At which biaxial strain in the (010) plane does the density of TiVO4 (Cmmm) reach 4.242 g/cm³, within 0.006 g/cm³? I ran PET-OMat-S calculations in UPET to find out. Calculations were possible at -0.5, 0, +0.5 and +1 %, and at no other settings.

At 0 % the result is 4.287 g/cm³. Stretching a crystal usually lowers its density. Given that the value is too high, +0.5 % is the sensible next setting, and it gives 4.253 g/cm³.

That moved toward the target but fell short. The next run, at +1 %, gives 4.221 g/cm³. No setting hits the target. +0.5 % and +1 % are neighbours and their results bracket 4.242 g/cm³, yet both fall outside the tolerance. Best of the two is +0.5 % at 4.253 g/cm³. Interpolating linearly, the target would be reached near +0.67 %.